The question here is which thickness of a film with (100) faces sets the band gap of Na2TeO3 (Pma2) to 2.942 eV, within 0.010 eV, and we answer it with r2SCAN calculations in VASP. Only the settings 5.3, 10.6, 15.9 and 21.2 Å are open to calculation.

At 21.2 Å, the first run yields 2.898 eV.

A first result below the target at the outermost setting leaves only one direction open. The search therefore turns to 15.9 Å and finds 2.941 eV. This lies within the tolerance of the target, so the search ends.